Biaxial strain in the (010) plane as a means to set the strain normal to the plane of Zr5Hf2N7 (C2/m)

At which biaxial strain in the (010) plane does the strain normal to the plane of Zr5Hf2N7 (C2/m) come to 1.89 %, within 0.20 %? This is answered with PBEsol in VASP. The calculations cover only the settings -2.4, -1.2, +1.2 and +2.4 %.

The first run, at +1.2 %, gives −0.86 %.

The next run uses −1.2 % and gives 0.88 %. This choice follows from the last result, which was too low, and from the fact that a crystal that is stretched in a plane usually gets thinner across it.

A linear estimate from the last two runs puts the target near −2.6 %. The closest available setting is −2.4 %, which gives 1.79 %.

This is within the tolerance. The search ends here.